**Finding a desired net spin moment per atom among films with (100) faces**

We search 13 films with (100) faces for a net spin moment per atom of 0.795 μB. The tolerance is 0.070 μB. Candidates are calculated one after the other with PBEsol in VASP 6.6.1. For each candidate, the density of states near the Fermi level is known from earlier calculations. The values are as follows.

| candidate | crystal structure | film | DOS within 0.2 eV of the Fermi level (states/eV per atom) |
|---|---|---|---|
| Mn2Fe2Co(100) | C2/m | 17.2 Å | 1.302 |
| MnCo2WP2(100) | Pmn2_1 | 3.5 Å | 0.839 |
| Ti2GaIn4(100) | – | 10 Å, Ga at the surface | 0.875 |
| NbVO4(100) | P-42_1m | 7.0 Å | 0.488 |
| LaMnSi(100) | P4/nmm | 10.0 Å | 0.803 |
| Fe2Co4Ni(100) | C2/m | 5.0 Å | 1.146 |
| YMnAl(100) | P4/nmm | 10.5 Å | 0.991 |
| Co2Ru(100) | C2/m | 9.0 Å | 1.284 |
| VO2(100) | rutile | 6.8 Å | 0.429 |
| YMnSi(100) | P4/nmm | 9.7 Å | 0.845 |
| VMnAs(100) | P4/nmm | 7.1 Å | 0.939 |
| CaCo2P2(100) | I4/mmm | 7.6 Å | 0.529 |
| InCo2Sb(100) | P2_1 | 14.8 Å | 0.906 |

The choice follows a trend from earlier results for films with (100) faces: where the density of states near the Fermi level is higher, the net spin moment per atom is mostly larger.

First, YMnSi(100): the net spin moment per atom is 0.646 μB. Below the target, the search moves to a higher density of states near the Fermi level and takes InCo2Sb(100) (0.906 states/eV per atom). This gives 0.199 μB. InCo2Sb(100) breaks the rule of thumb. Its result lies further from the target. Other factors besides density of states near the Fermi level matter. The search continues. Since the value is too low, we try Fe2Co4Ni(100). Its density of states near the Fermi level of 1.146 states/eV per atom is higher. The result is 1.844 μB. Linear estimate: a density of states near the Fermi level of about 0.993 states/eV per atom. Nearest remaining candidate: YMnAl(100), at 0.991 states/eV per atom. Result: 0.843 μB. YMnAl(100) meets the target of 0.795 μB with 0.843 μB. This took four runs.